For Ti4CoNiCu2 (P4mm), the biaxial strain in the (110) plane that gives a density of 6.28 g/cm³ within 0.01 g/cm³ is determined with SevenNet-l3i5, using SevenNet. The available settings are limited to 0, +1.2, +2.4 and +3.6 %.

The initial calculation is performed at 0 % and yields 6.43 g/cm³. Because stretching a crystal usually lowers its density, and the value so far is too high, the search was moved to +2.4 %. A value of 6.29 g/cm³ was found. With this, 6.28 g/cm³ is reached within the tolerance, and no further setting is tried.